The question addressed here is which biaxial strain in the (001) plane yields an effective electron mass of 0.666 mₑ for Th2BrN2Cl (P2_1/m), within 0.006 mₑ. It is answered by PBEsol calculations in the unnamed plane-wave code. Runs are possible at -3, -1.5, 0, +1.5 and +3 % only, and no other settings were considered.

The initial run is performed at +3 % and gives 0.709 mₑ. Since the value at the extreme setting used first was too high, the search was continued on the only remaining side, with 0 %. A value of 0.635 mₑ was obtained. The last two runs define a straight line that meets the target near +1.3 %. The closest setting that can be used is +1.5 %, which gives 0.670 mₑ. This result meets the target within the tolerance. The search was accordingly concluded, three runs having been made in all.

The calculations discussed in this section are collected below, listed in the order in which they were made.

| strain (%) | electron mass (mₑ) |
|---|---|
| 3 | 0.709 |
| 0 | 0.635 |
| 1.5 | 0.670 |